The aim of this part of the work was to locate the biaxial strain in the (001) plane for which the minimum optical phonon frequency of Al2AsP (P-4m2) equals 115.69 cm⁻¹ within a tolerance of 0.40 cm⁻¹. The calculations were carried out with PBE in Quantum ESPRESSO 7.5. Since runs are possible only at -2.4, -1.2, 0, +1.2 and +2.4 %, the answer is restricted to these values.

An initial calculation at 0 % yields 120.71 cm⁻¹.

The value is above the target, but a single point cannot reveal which way to move, so a further calculation at +1.2 % was performed. It gives 122.71 cm⁻¹.

From a linear estimate through the previous two runs, the target should lie at about −3.0 %. The closest setting that can be used is −2.4 %, and it gives 115.60 cm⁻¹.

This value lies within the tolerance, so the search was complete after three runs.